Goal: find the biaxial strain in the (0001) plane at which the in-plane stress of Al5Ir (R-3c) reaches −2.245 GPa, within 0.400 GPa. Calculations with PBEsol in VASP. We can compute at -1.6, -0.8, +0.8 and +1.6 %, and at no setting in between.

The first calculation, at −1.6 %, returns −4.641 GPa.
Current result: too low. Because more stretching needs more tensile stress, −0.8 % is the setting to try next. The run gives −2.150 GPa.
That meets the target of −2.245 GPa within tolerance. Search closed after two runs.
Interpolated setting for exactly −2.245 GPa: about −0.831 %.